Density of CoPt (WC type) as a function of pressure

Goal: find the pressure at which CoPt (WC type) has a density of 16.61 g/cm³, within 0.02 g/cm³. We use PBEsol calculations in VASP 6.6.1. The data set covers 0, 2, 4, 6 and 8 GPa and no other settings.

The first run, at 0 GPa, gives 16.13 g/cm³. The value so far is too low. Since pressure raises the density, the next run uses 4 GPa. It gives 16.38 g/cm³. The last two runs give a linear estimate of about 7.7 GPa. The next run is at 8 GPa, the nearest available setting. It gives 16.61 g/cm³. This is close enough to 16.61 g/cm³. The search is complete.